Finding the share of B replaced by Ga that gives AlB2N3 (P3m1) a chosen lattice parameter c

The aim is to find the share of B replaced by Ga at which AlB2N3 (P3m1) has a lattice parameter c of 7.8103 Å, to within 0.0500 Å. Each trial setting is calculated with PET-OMat-S using UPET 0.3.1. Runs are available at 0, 12.5, 50, 75 and 100 % and at no other settings.

The search opens with a run at 75 %, which gives 7.5166 Å. Since the result is below the target and one run gives no direction, we add a run at 100 %, which yields 7.7931 Å. This is within the tolerance, so the search is complete.